### Picking one of the crystals with the zinc-blende structure to match a bulk modulus

The aim is to find, among 9 crystals with the zinc-blende structure, one with a bulk modulus of 49.9 GPa (tolerance 4.0 GPa). Each candidate is calculated in turn with PET-OMat-S in UPET 0.3.1. Each candidate already has a calculated volume per atom from earlier work. These are the values:

\begin{tabular}{lr}
\hline
candidate & volume per atom (Å³) \\
\hline
HgSe & 30.8 \\
CuCl & 19.7 \\
InAs & 29.7 \\
InP & 26.5 \\
GaP & 20.9 \\
ScN & 14.7 \\
CdTe & 36.4 \\
SiC & 10.5 \\
SnC & 16.4 \\
\hline
\end{tabular}

Among crystals with the zinc-blende structure, a larger volume per atom has mostly gone with a lower bulk modulus in earlier results, so the search uses that.

The first run, for ScN, gives 138.8 GPa. Above target, so the next candidate has a larger volume per atom: InP at 26.5 Å³. It gives 58.1 GPa. From a straight-line estimate the target should lie at a volume per atom of about 27.7 Å³. Next is InAs (29.7 Å³), giving 49.0 GPa. This crystal meets the target within the tolerance. Total: three runs.